Among 11 films with (10-10) faces, the task is to find one with a work function of 4.560 eV, within 0.050 eV. Candidates were run with AM05 in SIESTA, one by one.

The mean nearest-neighbour distance of each candidate is known from earlier calculations and listed below.

| candidate | crystal structure | film | mean nearest-neighbour distance (Å) |
|---|---|---|---|
| CrPdSiSb(10-10) | – | 7 Å, Si at the surface | 2.5241 |
| Fe2Ni(10-10) | – | 10 Å, Fe at the surface | 2.3495 |
| CrPdSbAs(10-10) | – | 7 Å, As at the surface | 2.5745 |
| NiCuSb2(10-10) | P-3m1 | 3.5 Å | 2.5265 |
| PtTe2(10-10) | CdI2 type | 7.0 Å | 2.6624 |
| CrPdSbP(10-10) | – | 7 Å, P at the surface | 2.4993 |
| Fe4Ni3Ru2(10-10) | – | 10 Å, Ru at the surface | 2.3986 |
| Zr2BC(10-10) | R-3m | 3.9 Å | 2.2706 |
| CrPdSb2(10-10) | – | 7 Å, Sb at the surface | 2.6891 |
| Mn2Fe4Ni3(10-10) | – | 10 Å, Mn at the surface | 2.4139 |
| Zn3SeO2(10-10) | – | 8 Å, Se at the surface | 2.0303 |

Among films with (10-10) faces, a larger mean nearest-neighbour distance has mostly gone with a larger work function in earlier results, and the search uses this.

1. The first candidate is Fe2Ni(10-10), whose work function comes out at 3.929 eV.
2. The result lies below the target. We therefore moved to a larger mean nearest-neighbour distance and tried CrPdSbAs(10-10) (2.5745 Å), which gives 4.724 eV.
3. Drawing a straight line through the two most recent results gives a mean nearest-neighbour distance of roughly 2.5281 Å. Among those left, NiCuSb2(10-10) (2.5265 Å) is nearest, and its result is 4.553 eV.

That settles it. This crystal is the one looked for, after three runs in total.